We look for the strain along [110] under uniaxial stress at which ZrCo2Si2 (I4/mmm) has a density of 6.772 g/cm³, within 0.006 g/cm³, and run PBEsol calculations in VASP to find it. We pick the answer from -2.25, -1.5, -0.75 and 0 %, because those are the only settings we can run.

Starting at 0 %, we obtain 6.698 g/cm³. So far the result is too low. We know that stretching a crystal usually lowers its density, so the next run uses -0.75 % and gives 6.726 g/cm³. From the last two runs, a linear estimate gives about -1.98 %. The nearest setting we can use is -2.25 %, and it gives 6.784 g/cm³. The runs at -2.25 % and -0.75 % enclose the target, so we pick -1.5 % between them and obtain 6.755 g/cm³. Between -2.25 % and -1.5 % there is no further setting to try, and neither result falls within the tolerance of the target. The best we have is -2.25 %, which gives 6.784 g/cm³. Interpolating linearly, 6.772 g/cm³ would lie at about -1.94 %.

The table below lists every run described above, in the order we made them.

| strain (%) | density (g/cm³) |
|---|---|
| 0 | 6.698 |
| -0.75 | 6.726 |
| -2.25 | 6.784 |
| -1.5 | 6.755 |